Of 9 crystals that contain osmium, one is sought whose transverse speed of sound is 3.3 km/s, within 0.1 km/s. Runs use PET-OMAD-S in UPET 0.3.1, one candidate after another.

Below are the candidates and their already known mean atomic mass.

```
candidate  structure  mean atomic mass (u)
Al2NiOs       P4/mmm                  75.7
OsSe2           Pa-3                 116.1
Al2Os         I4/mmm                  81.4
OsS2            Pnnm                  84.8
OsRe7          P-6m2                 186.7
Al4NiOs3       Im-3m                  92.2
Al4CoOs3       Im-3m                  92.2
Al2RuOs       P4/mmm                  86.3
OsAsS         P2_1/c                  99.1
```

Earlier results suggest a rule for crystals that contain osmium. Those with a higher mean atomic mass mostly show a lower transverse speed of sound, and the next candidate is picked accordingly. Starting with Al2Os, the result is 3.5 km/s. Since the value is too high, OsAsS is chosen for its higher mean atomic mass of 99.1 u. Its result is 3.3 km/s. This is the crystal that was looked for, so the search ends here.